Here we have 15 crystals of space group P3m1. We want one whose bulk modulus is 132 GPa, give or take 5 GPa. The runs use PET-OMAD-S in UPET, one candidate at a time.

Below is the mean nearest-neighbour distance of each candidate, as found in earlier calculations.

| candidate | mean nearest-neighbour distance (Å) |
|---|---|
| Al2GaIn3N6 | 1.996 |
| MgSnAs2 | 2.583 |
| Al3Ga2BSb6 | 2.555 |
| Al2GaAs3 | 2.456 |
| MgCdSeS | 2.516 |
| AlGa5N6 | 1.932 |
| BeCd2Se3 | 2.427 |
| Zn2Cd2TeS3 | 2.439 |
| Al2GaIn3As6 | 2.520 |
| AlGaIn4N6 | 2.044 |
| Zn3CdO4 | 1.985 |
| Al2GaBiAs2 | 2.503 |
| GaInBP3 | 2.194 |
| Ti3Nb3Al2C4 | 2.254 |
| LuAlP2 | 2.431 |

We choose the next candidate with a rule from earlier results. For crystals of space group P3m1, the bulk modulus is mostly lower when the mean nearest-neighbour distance is larger.

The search begins with GaInBP3, which gives 85 GPa. This lies below the target. So we move to a smaller mean nearest-neighbour distance. Zn3CdO4 has 1.985 Å and gives 129 GPa. With this crystal the search is complete.